## Matching a set value of density in a screen of crystals of space group Cmmm

The aim was to identify, among 15 crystals of space group Cmmm, a crystal whose density equals 6.43 g/cm³ to within 0.30 g/cm³. Calculations at the PBEsol level were run with VASP for one candidate at a time. The table below gives the previously known mean atomic mass of each candidate.

| candidate | mean atomic mass (u) |
|---|---|
| NiSi | 43.39 |
| Hg3SnS4 | 106.09 |
| TaIrO4 | 72.86 |
| ScGa2InN4 | 44.41 |
| Li2AgF6 | 26.19 |
| TaAsSe2O2 | 74.30 |
| Al4CuPt2Ir | 94.23 |
| VCoO4 | 28.98 |
| ZnCd3O4 | 58.33 |
| TaSnS4 | 71.32 |
| PdPt3 | 172.91 |
| LiY2MgNi | 53.55 |
| TaNbAl2O8 | 37.98 |
| MnFe2Ni5 | 57.51 |
| ZrHfNi8As4 | 74.21 |

For crystals of space group Cmmm, it was found earlier that the density is mostly higher where the mean atomic mass is higher. This trend is used in selecting candidates.

The calculations began with Li2AgF6, whose density came out as 3.90 g/cm³. Since the last result was too low, a candidate with a higher mean atomic mass was taken. For ScGa2InN4 (44.41 u), 6.81 g/cm³ was obtained. A linear estimate from the last two results placed the target at a mean atomic mass of about 42.03 u. The nearest candidate left was NiSi (43.39 u), which gave 6.52 g/cm³. This crystal meets the tolerance and is recorded as the result of the search, which required three runs.